Using MACE 0.3.16 with MACE-MPA-0, runs at several settings were made to find the biaxial strain in the (001) plane at which the strain normal to the plane of ZnIn2O4 (spinel) is 0.48 %, within 0.10 %. Only the settings -1, -0.5, +0.5 and +1 % were available for the runs.

The search begins at −1 %, where the result is 1.09 %. Physics gives a clear hint here: a crystal that is stretched in a plane usually gets thinner across it. With the value too high, the next setting to try was −0.5 %, and it produced 0.55 %. This meets the target of 0.48 % within the tolerance, which brought the search to an end.